The task in this exercise is to find the share of P replaced by C that brings the density of states near the Fermi level of TaNbP2 (Pmm2) to 0.677 states/eV per atom, to within 0.010 states/eV per atom, using PBE as implemented in VASP 6.6.1. Calculations are available only at the following settings: 0, 62.5, 87.5 and 100 %.

A first calculation at 62.5 % returns 0.654 states/eV per atom. This is too low. With one point we cannot tell which way to go, so a second run is made at 87.5 %. It gives 0.683 states/eV per atom. Here the result meets the target within the tolerance, and the search is complete after two runs.